At what biaxial strain in the (001) plane does Nb2O2F3 (C2/c) get a volume per atom of 13.458 Å³, within 0.020 Å³? Calculations with PBE in SIESTA 5.4.2 answer that. As for the grid, it covers 0, +1, +2 and +3 % and nothing in between, since no other settings could be run.

At 0 %, the first calculation comes out at 13.149 Å³.

So far the result is too low, and stretching a crystal usually gives it more volume. That points to +2 %, and running it gave 13.400 Å³.

That moved the right way but not far enough, so the next run is at +3 %, further on. It gives 13.512 Å³.

In the end no available setting works. The target, 13.458 Å³, lies between the results of the neighbouring settings +2 % and +3 %, and both fall outside the tolerance. +3 % is closest, at 13.512 Å³, and a straight-line estimate between the two puts the target near +2.5 %.